## Finding the strain along [010] under uniaxial stress that gives Sr2HfTiO6 (Pmm2) the wanted band gap

The question is at which strain along [010] under uniaxial stress the band gap of Sr2HfTiO6 (Pmm2) comes to 2.33 eV, within 0.01 eV. It is settled by PBEsol calculations run in VASP 6.6.1. Possible settings: -1, 0, +1 and +2 % only.

Starting at 0 %: 2.37 eV. That is too high, and one run does not show which way to go, so a second run is made at -1 %. It gives 2.41 eV.

The last two runs give a linear estimate of about +1.0 %. Nearest available: +1 %, with 2.33 eV. Close enough to 2.33 eV, and the search stops here.

Runs described so far, listed in the order made:

| strain (%) | band gap (eV) |
|---|---|
| 0 | 2.37 |
| -1 | 2.41 |
| 1 | 2.33 |